The question is at which biaxial strain in the (001) plane the band gap of ScAlGaN3 (I4mm) reaches 0.53 eV, within 0.01 eV. It is answered by calculations with LDA in CP2K 2026.2. At settings other than -3, -2, -1 and 0 %, no runs could be done.

At 0 %, the first calculation yields 0.64 eV. The first run was made at one end of the available range of settings, and its value was too high. Only settings on one side therefore remain, and the next run, at -1 %, gives 0.61 eV. A straight line fitted through the two latest points meets the target near -3.7 %. The closest setting available, -3 %, yields 0.53 eV. The deviation from the target is now within the tolerance, and the search is concluded.